# Screening Fermi velocities of crystals of space group P-6m2

Search among 9 crystals of space group P-6m2 for one with a Fermi velocity of 3.254 ×10⁵ m/s, with a tolerance of 0.100 ×10⁵ m/s. The Fermi velocity of each candidate is calculated in turn, with SCAN in GPAW 26.7.0. Relaxation of the structures was done separately, with PBE, ahead of these runs.

Already available for every candidate is the mean atomic mass, listed here.

| candidate | mean atomic mass (u) |
|---|---|
| MgPb3 | 161.48 |
| LiInPCl | 47.05 |
| V2SeS | 53.23 |
| TaNbC2 | 74.47 |
| Fe2PI | 67.39 |
| CoBC | 27.25 |
| Nb2SeS | 74.21 |
| Co2PI | 68.94 |
| InAgPCl | 72.28 |

Within crystals of space group P-6m2, earlier results mostly pair a higher mean atomic mass with a higher Fermi velocity. The selection follows this. InAgPCl is calculated first and gives 5.681 ×10⁵ m/s. Too high. Next is LiInPCl, which has a lower mean atomic mass (47.05 u), giving 2.293 ×10⁵ m/s. The two most recent results, joined by a straight line, point to a mean atomic mass of roughly 54.21 u. V2SeS, with 53.23 u, is the nearest remaining candidate, and its calculation gave 3.176 ×10⁵ m/s. V2SeS meets the target with 3.176 ×10⁵ m/s, after three runs.